To find the strain along [0001] under uniaxial stress at which the volume per atom of Ga2PN (P3m1) comes to 15.9 Å³ (within 0.1 Å³), I ran r2SCAN calculations in VASP 6.6.1. The available runs are at -1.2, 0, +1.2 and +2.4 %, and computing at any other setting was not possible.

I began at 0 % and got 15.6 Å³. Given that stretching a crystal usually gives it more volume and that the result is too low, +2.4 % is next. That run returned 15.9 Å³. That is within tolerance of the target, so the search stops here.